At which biaxial strain in the (0001) plane does the minimum direct gap of AlInS3 (R3c) reach 3.47 eV, within 0.02 eV? This is determined by calculations with PBE0@PBE in GPAW. Relaxation of the crystal structures had been carried out with PBEsol in advance. No settings other than -2, -1, 0, +1 and +2 % were considered in the calculations.

At +2 %, the first run yields 3.23 eV.

A value that was too low was obtained in the first run, which used one of the two extreme settings. The remaining candidates all lay on one side, and 0 % was taken next. The result was 3.46 eV. This value lies within the tolerance, so the search was concluded after two runs.